Calculations at the PBEsol level in GPAW were used to locate the pressure at which La2AlRuO6 (P4/mmm) attains a lattice parameter c of 7.57 Å, to within 0.01 Å. Runs can be carried out only at 0, 3, 6 and 12 GPa, with no intermediate settings.

The first run, at 0 GPa, gives 7.71 Å. With the current value too high, the choice of the next setting follows from the fact that pressure usually shortens the lattice parameters. Accordingly, 3 GPa is calculated next and yields 7.67 Å. A straight line through the last two runs reaches the target at about 10.5 GPa. The nearest available setting is 12 GPa, which gives 7.57 Å. The run at 12 GPa gives 7.57 Å and thus meets the target, which completes the search after three runs.

A full record of these runs, arranged in the order in which they were performed, is given in the table that follows.

```
pressure (GPa)  c (Å)
0                7.71
3                7.67
12               7.57
```